Setting the density of ZnCd3S4 (Pm) by varying the biaxial strain in the (001) plane

Using VASP with PBEsol, runs at several settings were made to find the biaxial strain in the (001) plane at which the density of ZnCd3S4 (Pm) is 4.78 g/cm³, within 0.01 g/cm³. Only the settings -1, -0.5, 0, +0.5 and +1 % were available for the runs.

The search begins at 0 %, where the result is 4.73 g/cm³. It is known that stretching a crystal usually lowers its density. As the current value was too low, this pointed towards -0.5 %, and that run returned 4.76 g/cm³.

From a linear estimate based on the last two runs, the target should be reached at about -0.83 %. Running at the nearest available setting, -1 %, gives 4.78 g/cm³. As this falls within the allowed deviation from 4.78 g/cm³, the search stopped here, having taken three runs in total.